For NiCuPdSn (F-43m), we look for the pressure that brings the lattice parameter a to 6.04 Å, allowing a deviation of 0.01 Å, and we do so by running SCAN calculations in VASP 6.6.1. Here the choice is limited: a run can be performed at 0, 2.5, 5 and 7.5 GPa, and at no other setting.

At 0 GPa, the first calculation gives a value of 6.10 Å. We know that pressure usually shortens the lattice parameters. With the current value too high, this points us toward 2.5 GPa, and the run there gives 6.07 Å. A straight line through the last two runs reaches the target at about 5.0 GPa. The nearest available setting is 5 GPa, which gives 6.05 Å. This meets the target of 6.04 Å within the tolerance, which brings the search to an end.